# Crystals that contain silicon: a search by mean nearest-neighbour distance

The question is which of 9 crystals that contain silicon has a mean nearest-neighbour distance of 2.43 Å, to within 0.01 Å. To answer it, we calculate the mean nearest-neighbour distance candidate by candidate, using LDA in Quantum ESPRESSO.

The table below lists the mean atomic mass of each candidate, which we already know.

| candidate | mean atomic mass (u) |
|---|---|
| K2SiF6 (Fm-3m) | 24 |
| ZrHfSiC (P4/mmm) | 77 |
| ZrHfSiGe (P4/mmm) | 93 |
| LiCu2Si (Heusler) | 41 |
| Ni4Si5Ge3 (P-43m) | 49 |
| TiVSi2 (Pmmm) | 39 |
| NbPtSi (half-Heusler) | 105 |
| VRuSi (half-Heusler) | 60 |
| HfTiSi2 (Pmc2_1) | 71 |

Earlier results tell us something useful about crystals that contain silicon: when the mean atomic mass is higher, the mean nearest-neighbour distance is mostly larger as well. This guides which candidate we pick.

For Ni4Si5Ge3, the first one we try, the mean nearest-neighbour distance is 2.35 Å. That is too low, so next we try a crystal with a higher mean atomic mass: VRuSi, whose mean atomic mass is 60 u. It gives 2.43 Å. That is the crystal we wanted. The search ends here.